## Searching among crystals of three elements for a chosen band gap

A band gap of 1.82 eV, within 0.10 eV, is the target. The 13 candidates are crystals of three elements, and each is calculated individually with PBE0 in VASP. The crystal structures had been relaxed with r2SCAN+D3(BJ) before these calculations.

Each candidate's mean atomic mass is already available. The values are given below.

| candidate | mean atomic mass (u) |
|---|---|
| ScInSe3 (P3m1) | 79.34 |
| CuSiO3 (Pmma) | 27.93 |
| ScB5N6 (P-62m) | 15.25 |
| NbCl3O (P4_2/mnm) | 43.05 |
| MgTiS3 (P4mm) | 33.67 |
| ZrHfCl8 (P2) | 55.33 |
| CuSe2O5 (C2/c) | 37.69 |
| AlB3N4 (Imm2) | 14.43 |
| Bi5SbS9 (Cm) | 97.01 |
| ScHO2 (Pnma) | 19.49 |
| Mo4Se7S (Pm) | 80.72 |
| CuAs2O4 (P4_2/mbc) | 39.63 |
| ScInS3 (P3m1) | 51.19 |

Earlier results for crystals of three elements point to a relation between mean atomic mass and band gap. A higher mean atomic mass mostly comes with a smaller band gap. The search is guided by this relation.

The first candidate is CuSiO3. Its band gap comes out as 4.53 eV.

Since the result lies above the target, a crystal with a higher mean atomic mass is taken next: Mo4Se7S, at 80.72 u, which gives 2.02 eV.

Since the result is too high, Bi5SbS9 is chosen next for its higher mean atomic mass of 97.01 u. It yields 1.77 eV.

This value is within the tolerance. The search thus ends after three runs with this crystal.